# Finding the pressure that sets the lattice parameter a of CrCoBr4 (Cmmm)

Which pressure gives CrCoBr4 (Cmmm) a lattice parameter a of 8.324 Å, within 0.010 Å? Runs with PBEsol in Quantum ESPRESSO are used to find it. Runs are available only at 0, 2, 4 and 6 GPa.

Run one is at 2 GPa and gives 8.215 Å.

So far the result is too low. Because pressure usually shortens the lattice parameters, the search moved to 0 GPa. That run gave 8.325 Å. This is within the tolerance of the target, so the search stops.